PET-OMAD-S calculations in UPET 0.3.1 are used to find the pressure at which Be4Te3Se (P-4m2) has a lattice thermal conductivity at 300 K of 58.6 W/(m K), to within 0.8 W/(m K). Only the settings 0, 2, 4 and 6 GPa are open for runs.

The first run, at 0 GPa, gives 46.5 W/(m K). First run at an extreme setting: the value is too low. All remaining settings lie on one side of it. Next is 4 GPa, with a result of 58.7 W/(m K).

This meets the target within the tolerance, and no further runs are needed. An interpolation between runs gives about 3.97 GPa for exactly 58.6 W/(m K).